Tuning the transverse strain of ScAlO3 (R32) by strain along [0001] under uniaxial stress

Search for the strain along [0001] under uniaxial stress that brings the transverse strain of ScAlO3 (R32) to 0.262 %, within 0.050 %. The values are calculated with PBEsol in Quantum ESPRESSO 7.5. Only the following settings are available: -2, -1, +1 and +2 %.

A first calculation at −2 % yields 0.502 %. Because a crystal that is stretched in one direction usually shrinks across it and the current value is too high, the next setting to try is +1 %. This yields −0.224 %. Draw a straight line through the last two results. It meets the target at roughly −1.0 %. Next run: −1 %, giving 0.253 %. This lies within the tolerance. The search ends.